## Screening sheets that contain sulfur for a crystal with a given electron affinity

Target: an electron affinity of 5.779 eV, with a tolerance of 0.070 eV. Candidates: 11 sheets that contain sulfur. Each is calculated in turn with r2SCAN in the unnamed code. The table below lists the band gap for each candidate, taken from earlier calculations.

```
candidate    band gap (eV)
TiS2                 0.348
Hf3SeS5              1.443
Zr3TiS8              1.055
Zr2TeSeS2            0.280
WS2                  1.894
Al2SeS               2.329
Zr3SeS5              1.343
BaBiS2F              1.266
HfTiS4               0.748
Bi2Sb2Te3S3          0.879
MnPS3                0.930
```

Earlier results for sheets that contain sulfur show that those with a larger band gap mostly have a smaller electron affinity. We use this to guide the choice.

The first candidate is Al2SeS, with an electron affinity of 3.867 eV.

That's too low, so next is a crystal with a smaller band gap: TiS2, at 0.348 eV. It gives 5.768 eV.

This crystal meets the target, and the search ends after two runs.